# Screening crystals of space group P3m1 by Debye temperature

Target: Debye temperature of 213.5 K, tolerance 10.0 K, among 11 crystals of space group P3m1. Debye temperature is computed per candidate, using PET-MAD-S 1.6 in UPET 0.3.1. Earlier calculations supply mean nearest-neighbour distance for all candidates, listed below.

```
candidate	mean nearest-neighbour distance (Å)
CuAg2Sn	2.75
AgAuPd2Sn	2.69
ZnCdHgSe3	2.56
Na2InBr2Cl	2.97
Ge2SnTe2Se	2.83
AlGa2AsN2	2.00
Al6SbAs3N2	2.19
Ga2CS	2.07
MgCd3Se2S2	2.55
ZnCdSe2	2.51
Ga2SbAsN2	2.14
```

Guide for the selection: in earlier results for crystals of space group P3m1, mean nearest-neighbour distances and Debye temperatures mostly move in opposite directions. Starting with CuAg2Sn, the Debye temperature comes out as 175.6 K. The result is below target, so AgAuPd2Sn, with a smaller mean nearest-neighbour distance of 2.69 Å, is next. It gives 163.2 K. AgAuPd2Sn goes the wrong way. Mean nearest-neighbour distance alone does not decide the outcome. Result too low. Next candidate MgCd3Se2S2, mean nearest-neighbour distance 2.55 Å, smaller than before. Result 215.1 K. Target met. This crystal ends the search after three runs.